This section shows how the share of Te replaced by Se needed for a mean nearest-neighbour distance of 2.73 Å in ZnCd3Te4 (Amm2) can be found by calculation. We accept a deviation of 0.01 Å and use Stillinger-Weber in LAMMPS 22 Jul 2025. In the present case, a calculation can be run at 0, 25, 50, 75 and 100 % only.

The first run, at 50 %, gives 2.61 Å. We are below the target, and from one result we cannot yet tell the direction. We therefore calculate at 0 % as well, with the result 2.73 Å. This is within the tolerance of the target, so the search ends here after two runs.